I look among 15 crystals that contain tantalum for one with a formation energy of -0.69 eV/atom within 0.10 eV/atom, calculating each candidate in turn with rSCAN in VASP. For each candidate, the mean nearest-neighbour distance is available from earlier calculations:

| candidate | structure | mean nearest-neighbour distance (Å) |
|---|---|---|
| LiTa2AgO6 | R3 | 2.00 |
| Ta4NbN5 | P-6m2 | 2.22 |
| LuScTa2O8 | P2 | 1.96 |
| Ta2NbC3 | P-3m1 | 2.23 |
| Ta3Si5C8 | P-4 | 1.93 |
| TaC | rock salt | 2.23 |
| Ta4Fe4BiSb3 | P-43m | 2.56 |
| NaTaN2 | R-3m | 2.20 |
| TaCrC2 | R-3m | 2.15 |
| TiTa | P-3m1 | 2.87 |
| ZrTi2TaSi8 | Pmm2 | 2.51 |
| TaNbCN | P3m1 | 2.22 |
| Ta2IrW | Heusler | 2.77 |
| TaMoN2 | P6_3/mmc | 2.18 |
| Ta4Fe4Bi3Sb | P-43m | 2.59 |

For crystals that contain tantalum, a larger mean nearest-neighbour distance has mostly gone with a higher formation energy in earlier results, and this guided my choice.

My first calculation is for Ta4Fe4Bi3Sb and gives 0.14 eV/atom. To bring the value down, I pick Ta2NbC3, with a smaller mean nearest-neighbour distance (2.23 Å), and get -0.70 eV/atom. This is the crystal I was looking for.